# The density across crystals that contain osmium: looking for a given value

The goal is to find which of 12 crystals that contain osmium has a density of 16.8 g/cm³, within 0.3 g/cm³. The density is calculated with PBEsol in GPAW 26.7.0, one candidate at a time.

The table below shows the known mean atomic mass of each candidate.

| candidate | mean atomic mass (u) |
|---|---|
| YOs2Si2 (I4/mmm) | 105.1 |
| VAlOs2 (Heusler) | 114.6 |
| LaOs4P12 (Im-3) | 74.8 |
| Al4RuOs (C2/m) | 66.5 |
| OsMo (WC type) | 143.1 |
| Ru2Os2GeSn3 (P1) | 126.4 |
| IrOsGe (P4/nmm) | 151.7 |
| AlOs (CsCl type) | 108.6 |
| TaAlOs2 (Heusler) | 147.1 |
| OsSi (NiAs type) | 109.2 |
| Ba2CdOsC6 (Fm-3m) | 64.9 |
| LaOs3Si2 (P6/mmm) | 127.6 |

Among crystals that contain osmium, a higher mean atomic mass mostly goes with a higher density. This is known from earlier results. It helps us choose the next candidate.

1. I started with LaOs4P12. The calculation gives 8.0 g/cm³.
2. Since the value is too low, the search moves to a higher mean atomic mass. The next candidate is IrOsGe, with 151.7 u. It gives 16.7 g/cm³.

This crystal meets the target. No further candidates need to be checked.